For InCuTe2 (C2/m), we search for the biaxial strain in the (100) plane that gives a density of 7.135 g/cm³, with a tolerance of 0.006 g/cm³. The calculations use PBE in GPAW 26.7.0. The available settings are -1, -0.5, 0, +0.5 and +1 %. Nothing in between can be computed.

Starting at +1 %, we obtain 7.064 g/cm³. We know that stretching a crystal usually lowers its density. With the current value too low, that points towards +0.5 %, and the run there gives 7.099 g/cm³. A linear estimate from the last two runs points to about −0.01 %. We take 0 %, the closest available setting, and get 7.133 g/cm³. That is close enough to 7.135 g/cm³, and the search ends after three runs.